The search asks which of 13 crystals of space group P-62m has a density of 6.66 g/cm³, within 0.30 g/cm³. The density is calculated with PET-MAD-S 1.6 in UPET 0.3.1, one candidate at a time. For every candidate, the mean atomic mass is known in advance and is listed in the following table.

| candidate | mean atomic mass (u) |
|---|---|
| V3Au2TeS6 | 72 |
| Hf3Sb2S3 | 109 |
| Pd2Ge | 95 |
| Hf5SnC6 | 90 |
| HfRuP | 104 |
| NaSrP | 47 |
| Zr6VTe2 | 95 |
| NiPdAs | 80 |
| Y3CF5 | 42 |
| CaAgP | 60 |
| NaSrAs | 62 |
| Sc2Si | 39 |
| ScRuB | 52 |

Among crystals of space group P-62m, earlier results indicate that a higher mean atomic mass mostly goes with a higher density, so the search was steered by the mean atomic mass of each candidate.

1. The first candidate is Hf5SnC6, which gives 10.01 g/cm³.
2. Being above the target, this calls for a lower mean atomic mass. The next candidate is therefore NaSrAs, whose mean atomic mass of 62 u leads to 3.80 g/cm³.
3. Drawing a straight line through the two most recent results places the target near a mean atomic mass of 75 u. The nearest remaining candidate is V3Au2TeS6 (72 u), which yields 6.85 g/cm³.

That result matches the target of 6.66 g/cm³, so this crystal is the one that was sought.